Finding the crystal among crystals that contain calcium with the wanted maximum zone-centre phonon frequency without LO shift

Which of these 16 crystals that contain calcium has a maximum zone-centre phonon frequency without LO shift of 502 cm⁻¹, within 20 cm⁻¹? We calculate the maximum zone-centre phonon frequency without LO shift one candidate at a time with MACE-MPA-0 in MACE. Here is the mean atomic mass of each candidate, which we already know:

| candidate | structure | mean atomic mass (u) |
|---|---|---|
| Ba4CaO5 | I4/m | 66.94 |
| Ca2ScRuO6 | Fm-3m | 32.22 |
| CsCa4AsO3 | P-6m2 | 46.24 |
| BaCa2PbO | P4/mmm | 88.14 |
| Ca3Ti2SnO9 | Amm2 | 31.91 |
| BaCaSn2O6 | Imm2 | 51.08 |
| CaFeSO | Cmcm | 36.00 |
| Ca2ScTaO6 | I4/m | 40.21 |
| BaCaCd2O4 | P4/mmm | 58.28 |
| CaZn3O4 | Pm | 37.53 |
| Ca2GaAuO4 | P4/mmm | 51.36 |
| CaZrO3 | Cm | 35.86 |
| CaSn2PbO6 | R3m | 58.07 |
| Ca2HfRuO6 | I4/m | 45.57 |
| Ca2TaRuO6 | I4/m | 45.82 |
| SrCaHf2O6 | P4/mmm | 58.07 |

Earlier results for crystals that contain calcium show that those with a higher mean atomic mass mostly have a lower maximum zone-centre phonon frequency without LO shift. We use this to guide the choice.

The search opens with Ca2GaAuO4. Its maximum zone-centre phonon frequency without LO shift is 605 cm⁻¹.

The result is above the target, so the next pick has a higher mean atomic mass. That is CaSn2PbO6, with 58.07 u, and it gives 720 cm⁻¹.

Contrary to the rule of thumb, CaSn2PbO6 took us further from the target. Clearly the mean atomic mass doesn't decide everything, and the search goes on. To bring the value down to the target, we chose a crystal with a higher mean atomic mass, namely Ba4CaO5 at 66.94 u. The result is 308 cm⁻¹.

Drawing a straight line through the two latest results, the target should sit at a mean atomic mass of roughly 62.76 u. Among those left, BaCaCd2O4 is nearest at 58.28 u. Its result is 510 cm⁻¹.

This is the one we were looking for, found after four runs.